**Dependence of the density of Pd (fcc) on the biaxial strain in the (111) plane and choice of a working point**

We look for the biaxial strain in the (111) plane that brings the density of Pd (fcc) to 11.13 g/cm³ within 0.01 g/cm³, calculating with GFN1-xTB in tblite. Calculations are available only at the following settings: -0.75, 0, +0.75 and +1.5 %.

We begin at 0 %, which yields 11.17 g/cm³. Because stretching a crystal usually lowers its density, a result that is too high tells us which side to search next. The protocol takes +0.75 % and obtains 11.13 g/cm³. The result lies close enough to the target of 11.13 g/cm³, and the search stops after two runs.